Which of 11 films that contain cadmium has an ionisation energy of 4.6 eV, within 0.1 eV? The ionisation energy is calculated with HSE06 in VASP 6.6.1, one candidate at a time. All structures come from an earlier relaxation with PBE. We start from earlier calculations of the band gap. The table gives it for every candidate.

| candidate | crystal structure | film | band gap (eV) |
|---|---|---|---|
| CdPbTeSe(11-20) | R3m | 6.5 Å | 2.278 |
| MgCd4TeS4(100) | I-4m2 | 8.6 Å | 1.953 |
| CdTe(110) | zinc blende | 4.7 Å | 2.712 |
| MgCdS2(11-20) | P3m1 | 4.1 Å | 3.928 |
| HgCdTe2(11-20) | R3m | 7.1 Å | 1.661 |
| CdHg2Te2S(11-20) | P3m1 | 9.1 Å | 1.561 |
| MgZnCdO3(001) | – | 9 Å, Cd at the surface | 1.446 |
| Cs2CdF4(001) | I4/mmm | 14.9 Å | 5.866 |
| BaCd2TeC(11-20) | P3m1 | 8.8 Å | 1.200 |
| CdO(110) | zinc blende | 5.5 Å | 1.942 |
| LiCdAs(110) | half-Heusler | 11.2 Å | 1.047 |

Earlier results for films that contain cadmium show that a larger band gap mostly goes with a higher ionisation energy. This guides the choice among these candidates.

The first candidate is CdTe(110). Its ionisation energy comes out at 5.9 eV.

Too high. Next comes LiCdAs(110), whose band gap is smaller at 1.047 eV. Its result is 4.6 eV.

This is within the tolerance. The search is complete.